**Finding a target density of states near the Fermi level among crystals of space group P6/mmm**

Among 13 crystals of space group P6/mmm, the search looks for one with a density of states near the Fermi level of 1.024 states/eV per atom (within 0.030 states/eV per atom). Each candidate is calculated separately with PBE in GPAW. The crystal structures had been relaxed with PBEsol before these calculations were made. For every candidate, the mean atomic mass is already known. It is given in the following table.

| candidate | mean atomic mass (u) |
|---|---|
| Li2Pt | 69.7 |
| NbB2 | 38.2 |
| CaGa2 | 59.8 |
| Ta | 180.9 |
| YRu3Si2 | 74.7 |
| ZrBe5 | 22.7 |
| LiC6 | 11.3 |
| LaIn3Si2 | 89.9 |
| Mg2WB6 | 33.0 |
| TiGa2 | 62.4 |
| LaIr5 | 183.3 |
| Zr | 91.2 |
| Nb | 92.9 |

For crystals of space group P6/mmm, the mean atomic mass and the density of states near the Fermi level have mostly risen together in earlier results. Those with a higher mean atomic mass tend to have a higher density of states near the Fermi level, and this guides the choice.

The search starts with LaIn3Si2, whose density of states near the Fermi level turns out to be 0.578 states/eV per atom.

Too low, so the next choice is Ta, whose mean atomic mass is higher (180.9 u). The result is 1.044 states/eV per atom.

With this result the search is complete. It took two runs in total.